Task: among 11 silicon-doped crystals, find one with a maximum gap near the Fermi level of 0.69 eV (tolerance 0.10 eV). Method: PBEsol, in VASP 6.6.1, one candidate per run. The table lists the distance to the site's neighbours of each candidate as obtained in earlier calculations.

```
candidate    crystal structure                      defect  mean distance to neighbours (Å)
ScZnAlO4                   R3m  Si-doped, cell of 28 atoms                             1.76
MoPO5                     P4/n  Si-doped, cell of 28 atoms                             1.62
Na3AsSe3                 P2_13  Si-doped, cell of 28 atoms                             2.29
Al2Ga4As3P3               P3m1  Si-doped, cell of 36 atoms                             2.40
LaAlO3                    R-3c  Si-doped, cell of 40 atoms                             1.80
AlGa4AsP4                  R3m  Si-doped, cell of 30 atoms                             2.28
Al2SbAs                 Pmn2_1  Si-doped, cell of 32 atoms                             2.44
ZrHf3O8                  I-42m  Si-doped, cell of 24 atoms                             1.69
AlBiO3                     R3c  Si-doped, cell of 40 atoms                             1.82
Al2BAsP2                 I-4m2  Si-doped, cell of 30 atoms                             2.36
AlGaInP3                  Imm2  Si-doped, cell of 30 atoms                             2.48
```

Earlier results for silicon-doped crystals show that those with a larger distance to the site's neighbours mostly have a smaller maximum gap near the Fermi level. This guides the choice among the candidates.

The first candidate is Si-doped Al2Ga4As3P3. Its maximum gap near the Fermi level: 0.86 eV. Above the target, so the choice moves to a larger distance to the site's neighbours. Si-doped Al2SbAs (2.44 Å) gives 0.74 eV. The target is 0.69 eV, and this crystal meets it. Total: two runs.